For ZrTi3Si3Ge (Pm), the biaxial strain in the (001) plane is sought at which the volume per atom equals 16.010 Å³ to within 0.020 Å³. The runs use PBE in VASP 6.6.1. Calculations can be done at -2.25, -1.5, -0.75 and 0 % and at no other setting.

The first run, at -0.75 %, gives 15.869 Å³.

It is known that stretching a crystal usually gives it more volume. With the current value too low, the search continues at 0 %, which yields 16.002 Å³. The result lies close enough to 16.010 Å³, so the search stops after two runs.